### LuAl2BiO6 (Fm-3m): pressure required for a target density

The question is at which pressure the density of LuAl2BiO6 (Fm-3m) reaches 8.597 g/cm³, within 0.020 g/cm³. Calculations with MACE-MPA-0 in MACE 0.3.16 answer it. No settings other than 0, 3, 6 and 9 GPa were accessible to the calculations.

The initial run at 0 GPa yields 8.471 g/cm³. The value so far is too low. Since pressure raises the density, the next setting is 3 GPa, which gives 8.594 g/cm³. The result meets the target of 8.597 g/cm³ within the tolerance, so the search stops here.